Target: a maximum atomic spin moment of 3.4 μB, within 0.1 μB, among 12 crystals of space group Fm-3m. Candidates are computed one by one using PBEsol in FLEUR. The geometries come from an earlier PBE relaxation. Below are the densities of states near the Fermi level of the candidates, as found in earlier calculations.

| candidate | DOS within 0.2 eV of the Fermi level (states/eV per atom) |
|---|---|
| Fe3Ge | 0.83 |
| Y2MnFeO6 | 0.27 |
| Ba2FeMoO6 | 0.20 |
| La2MnFeO6 | 0.25 |
| K3ErI6 | 0.94 |
| Ni3Pt | 1.81 |
| Sr2MnCoO6 | 0.72 |
| Fe3Sn | 0.89 |
| Ba2RuSnO6 | 0.47 |
| AlFe3 | 0.89 |
| Ba2CoMoO6 | 0.46 |
| Fe3Si | 0.80 |

The choice is guided by earlier results for crystals of space group Fm-3m: where the density of states near the Fermi level is higher, the maximum atomic spin moment is mostly smaller.

1. Starting with Sr2MnCoO6, the maximum atomic spin moment comes out as 2.6 μB.
2. Too low. Next is Y2MnFeO6, with the lower density of states near the Fermi level of 0.27 states/eV per atom, giving 3.3 μB.

That matches 3.4 μB within tolerance, and this crystal is the one looked for, found after two runs.